Finding the strain along [010] under uniaxial stress that brings Al2In2BiSbAs2 (Pmm2) to a chosen volume per atom

At which strain along [010] under uniaxial stress does the volume per atom of Al2In2BiSbAs2 (Pmm2) reach 29.274 Å³, within 0.020 Å³? Calculations with r2SCAN in VASP 6.6.1 answer this. We can compute the crystal only at -3, -2, -1 and 0 %.

We start at -2 % and obtain 29.182 Å³.

The value so far is too low. Since stretching a crystal usually gives it more volume, the next run moves to 0 %, which gives 29.406 Å³.

Fitting a straight line to the last two runs, we expect the target at about -1.2 %. The run at -1 %, the nearest setting, returns 29.262 Å³.

That is within the tolerance, so the search stops here.